Searching crystals that contain cobalt for a target formation energy

Which of these 13 crystals that contain cobalt comes to a formation energy of -0.2552 eV/atom, within 0.0300 eV/atom? Each is calculated in turn with r2SCAN using VASP 6.6.1.

Previous calculations supply the following values of mean nearest-neighbour distance:

```
candidate             mean nearest-neighbour distance (Å)
ThCo2 (I4/mmm)                                     2.6023
CoNiPdPt (P2/m)                                    2.6014
CoNi4Pt2RuSi8 (Cm)                                 2.3161
Co2NiPdSi8 (C2/m)                                  2.3006
Mn8Co4SiGe3 (P-43m)                                2.5418
CoAg2Sn (Heusler)                                  2.8032
Co4Pt5 (I4/mmm)                                    2.5824
Co2NiPtGe4 (Pm)                                    2.3650
CoW2Si3Ge3 (I4mm)                                  2.5031
CoNi2Pd3Si3 (I-4m2)                                2.3942
MnFe2CoNi6Pd6 (I4mm)                               2.5337
Co2ReGe (Heusler)                                  2.5435
CoNi3Si4 (R3)                                      2.3237
```

Previous work on crystals that contain cobalt shows that their mean nearest-neighbour distances and formation energies mostly increase together, which guides the selection.

1. The calculation for CoAg2Sn, the first candidate, gives 0.4396 eV/atom.
2. To lower the result, we choose CoNi2Pd3Si3, whose mean nearest-neighbour distance of 2.3942 Å is smaller. The calculation gives -0.0893 eV/atom.
3. Since the value exceeds the target, CoNi4Pt2RuSi8 follows, with a smaller mean nearest-neighbour distance of 2.3161 Å. It yields -0.5351 eV/atom.
4. Based on a straight line through the last two values, the target lies at a mean nearest-neighbour distance of approximately 2.3651 Å. The closest candidate not yet calculated is Co2NiPtGe4, at 2.3650 Å, and its result is -0.2475 eV/atom.

That settles the search: this crystal is the one wanted.